Candidates among crystals of four elements for a required transverse speed of sound

Calculations with MACE-MPA-0 in MACE were performed for one candidate at a time, in order to identify among 11 crystals of four elements one whose transverse speed of sound is 4.055 km/s, within 0.060 km/s. The mean atomic mass of each candidate is already known and is listed below.

```
candidate,mean atomic mass (u)
KLaNb2O6 (P4/mmm),45.98
Mg2AlInO5 (P6_3/mmc),30.05
PdPt5Si5Ge (Pmm2),107.91
Ga6As3P2N (P3m1),59.92
Mn2CdFe4Sn (R-3m),70.55
AlGaInAs3 (P3m1),72.72
Zr3HfTi2N6 (Amm2),52.66
TaNb2VO8 (P2/m),45.47
AlIn2Sb2P (I-4m2),88.52
LaLuTl2S4 (C2/m),106.36
HfSiCN (P4/mmm),58.15
```

In the search, use was made of the tendency, seen in earlier results for crystals of four elements, of a higher mean atomic mass to go mostly with a lower transverse speed of sound.

The first candidate is PdPt5Si5Ge, whose transverse speed of sound was calculated as 2.310 km/s. This result is too low, so a candidate with a lower mean atomic mass was taken next: Zr3HfTi2N6, with a mean atomic mass of 52.66 u. It gave 4.090 km/s. The result matches the target of 4.055 km/s, and the search among the crystals was ended.